We search 9 crystals that contain antimony for one with a band gap of 0.481 eV, allowing 0.090 eV either way. Each candidate is calculated on its own, with TASK in GPAW 26.7.0. Before these calculations, the crystal structures had been relaxed with a different method, r2SCAN.

Before we start, the table shows the known mean atomic mass of every candidate.

| candidate | structure | mean atomic mass (u) |
|---|---|---|
| AgSbO3 | R-3 | 55.5 |
| Rb2Mg2SbP | P4mm | 62.0 |
| InSb | zinc blende | 118.3 |
| AlSbAs2 | P3m1 | 74.6 |
| In2SbAs | Pmn2_1 | 106.6 |
| NaMgSb | P4/nmm | 56.4 |
| AlSb | zinc blende | 74.4 |
| GaSb | zinc blende | 95.7 |
| Ge2Sb2Se5 | Cm | 87.1 |

For crystals that contain antimony, a higher mean atomic mass mostly goes with a smaller band gap, as earlier results show. That helps us decide which candidate to try. We start with NaMgSb. Its band gap comes out as 2.461 eV. Too high. So we look for a higher mean atomic mass and choose GaSb, at 95.7 u. Its result is 0.806 eV. With a straight line through the last two results, the target should be at a mean atomic mass of about 103.4 u. Nearest to that among the rest is In2SbAs, at 106.6 u, which gives 0.218 eV. Here the search comes to an end without a hit. To see why, look at the range: based on what we have computed and the rule behind the search, the mean atomic mass should sit between 95.7 u and 106.6 u. Every candidate still left lies outside it. Of the crystals we did compute, In2SbAs came closest, with 0.218 eV.